Among 8 crystals with the wurtzite structure, one with a band gap of 4.054 eV, within 0.100 eV, was sought. Candidates were calculated one after another with WC, using Quantum ESPRESSO. The geometries used here came from an earlier relaxation with r2SCAN. Below, the already known mean atomic mass is listed for every candidate.

| candidate | mean atomic mass (u) |
|---|---|
| AlN | 20.49 |
| ZnSe | 72.18 |
| MgS | 28.18 |
| GaN | 41.87 |
| HgSe | 139.78 |
| TaN | 97.48 |
| InN | 64.41 |
| HgS | 116.33 |

For crystals with the wurtzite structure, earlier results indicated that the band gap was mostly smaller where the mean atomic mass was higher. This rule guided the search. For the first candidate, HgSe, the result was 0.000 eV. The value lay below the target, so MgS, with a lower mean atomic mass (28.18 u), followed. It gave 3.311 eV. To raise the value, AlN was calculated next, its mean atomic mass being 20.49 u and thus lower. The result was 4.117 eV. The search ended here, since this was the crystal that had been sought.